I sought the pressure at which the density of KNa2CuO2 (I4mm) comes to 3.840 g/cm³ with a tolerance of 0.030 g/cm³, running LDA calculations in CP2K 2026.2 at several settings. The available data are limited to the settings 0, 4, 8 and 12 GPa.

At 0 GPa, the starting point, the result is 3.161 g/cm³. It is known that pressure raises the density. With the current value too low, this points me towards 8 GPa, where the result is 3.697 g/cm³. A linear estimate from the last two results places the target near 10.1 GPa. I therefore ran at 12 GPa, the closest setting available, which gives 3.857 g/cm³. This lies within the tolerance of the target, so I end the search here, after three runs.